Matching a prescribed change in volume per atom within a set of germanium-doped crystals

To find which of 12 germanium-doped crystals reaches a change in volume per atom of 2.295 % within 0.200 %, the candidates are calculated one by one with r2SCAN in VASP. Values of the distance to the site's neighbours, known from earlier calculations, are collected below for all candidates.

| candidate | crystal structure | defect | mean distance to neighbours (Å) |
|---|---|---|---|
| YAl2 | cubic Laves | Ge-doped, cell of 24 atoms | 2.813 |
| CoNiSi4 | R-3m | Ge-doped, cell of 24 atoms | 2.544 |
| Li2GaAu | F-43m | Ge-doped, cell of 32 atoms | 2.666 |
| ZnN2O6 | Pa-3 | Ge-doped, cell of 36 atoms | 1.688 |
| RbNa2BO3 | Pmmn | Ge-doped, cell of 28 atoms | 1.767 |
| NbMoAs2 | P-3m1 | Ge-doped, cell of 32 atoms | 2.617 |
| Ga2InBi2Sb | P3m1 | Ge-doped, cell of 24 atoms | 2.811 |
| LiGa2CuSe4 | I-4 | Ge-doped, cell of 32 atoms | 2.546 |
| GaBO3 | R-3c | Ge-doped, cell of 40 atoms | 2.074 |
| YIr2Si2 | I4/mmm | Ge-doped, cell of 25 atoms | 2.467 |
| AlCuO2 | R-3m | Ge-doped, cell of 28 atoms | 1.915 |
| In3SbAs2 | P3m1 | Ge-doped, cell of 24 atoms | 2.623 |

Among germanium-doped crystals, a larger distance to the site's neighbours has mostly gone with a smaller change in volume per atom in earlier results, and the choice of candidates follows this.

Starting with Ge-doped NbMoAs2, the calculation gives -0.059 %. The result is too low, so the next candidate should have a smaller distance to the site's neighbours: Ge-doped GaBO3, at 2.074 Å, which gives 1.595 %. According to a linear estimate from the last two results, the target lies at a distance to the site's neighbours of about 1.844 Å. Among those left, Ge-doped AlCuO2 is nearest (1.915 Å) and gives 2.262 %. The tolerance is satisfied, which identifies this crystal as the one the search was looking for.